**Selection among films that contain phosphorus by electron affinity**

The task is to find, among 13 films that contain phosphorus, one with an electron affinity within 0.04 eV of 4.19 eV. Each candidate requires a separate PBEsol+D3 calculation in GPAW 26.7.0. Structures: relaxed with PBEsol prior to these calculations.

The table lists the band gap of each candidate as obtained in earlier calculations.

| candidate | crystal structure | film | band gap (eV) |
|---|---|---|---|
| AlGa2In3As3P3(010) | Cm | 6.1 Å | 0.4 |
| Ga3SbAsP(11-20) | P3m1 | 8.1 Å | 0.9 |
| Ga5As3P2(010) | Cm | 7.9 Å | 1.0 |
| BP(110) | zinc blende | 6.4 Å | 0.5 |
| Cd2PI(11-20) | P3m1 | 6.5 Å | 1.5 |
| In3SbAsP(010) | Cm | 8.7 Å | 1.0 |
| AlGaAsP(010) | Pmc2_1 | 20.4 Å | 0.9 |
| Al2PN(11-20) | P3m1 | 6.9 Å | 1.5 |
| BPC2(110) | – | 11 Å, B at the surface | 0.4 |
| AlGaPN(11-20) | P3m1 | 5.3 Å | 1.0 |
| Al2InAsP2(11-20) | P3m1 | 10.0 Å | 0.9 |
| Ga3AsP2(11-20) | P3m1 | 7.8 Å | 1.1 |
| Al3Sb2P(100) | Imm2 | 10.5 Å | 0.6 |

Among films that contain phosphorus, a larger band gap has in earlier results mostly gone with a smaller electron affinity. The choice of candidates follows this rule.

BP(110) is calculated first. Its electron affinity is 5.24 eV.

Since the value lies above the target, Al2PN(11-20) is chosen for its larger band gap of 1.5 eV. It yields 3.82 eV.

A straight line through the last two results puts the target at a band gap of about 1.2 eV. Of the crystals left, Ga3AsP2(11-20) comes nearest, with 1.1 eV, and gives 4.19 eV.

With this result the crystal matches the target of 4.19 eV within the tolerance, and the search stops.